The task is to bring the phonon-limited resistivity at 300 K of ZrN (rock salt) to 16.04 μΩ cm, within 0.30 μΩ cm, by changing the biaxial strain in the (001) plane. Each run is an r2SCAN calculation in the unnamed plane-wave code. The choice is limited to 0, +1.2, +2.4 and +3.6 %. A run at a setting in between is not possible.

The first setting is +3.6 %. It gives 21.33 μΩ cm.

The first run already sat at an end of the range and came out too high. So the search can only move in one direction. We try +2.4 % next. It gives 18.29 μΩ cm.

The linear estimate from the last two runs is about +1.5 %. The closest setting we can use is +1.2 %. There the result is 16.18 μΩ cm.

That is within the tolerance, so the search stops here.

All runs described above are listed here in order.

\begin{tabular}{lr}
\hline
strain (\%) & resistivity from phonons at 300 K (μΩ cm) \\
\hline
3.6 & 21.33 \\
2.4 & 18.29 \\
1.2 & 16.18 \\
\hline
\end{tabular}